The aim is to identify, among 13 crystals that contain lithium, a crystal with a minimum direct gap within 0.200 eV of 5.972 eV. The minimum direct gap is obtained with r2SCAN in GPAW for a single candidate at a time. All structures used here were first relaxed with PBE. The candidates, together with their known mean atomic mass, are as follows:

```
candidate	structure	mean atomic mass (u)
LiTaO3	R-3	47.2
Li2HfF6	P-31m	34.0
LiBiSe2	R-3m	93.5
LiSbS3	R3c	45.0
Li3Bi	P6_3/mmc	57.4
LiGaF4	R-3m	25.4
LiCoO2	R-3m	24.5
LiBiO2	R-3m	62.0
LiCuBrCl	R3m	46.5
LiScAs2O7	C2	28.5
LiGe2BiO6	P4/mmm	45.7
LiPN2	I-42d	16.5
Li2O	antifluorite	10.0
```

For crystals that contain lithium, previous results indicate that the minimum direct gap is mostly smaller where the mean atomic mass is higher. The choice of the next candidate is based on this trend. The search begins with LiCoO2. Its minimum direct gap is calculated to be 1.866 eV. Since the value is too low, Li2O is calculated next, its mean atomic mass (10.0 u) being lower. The result is 5.906 eV. This value agrees with the target of 5.972 eV within the tolerance, so this crystal is the one sought.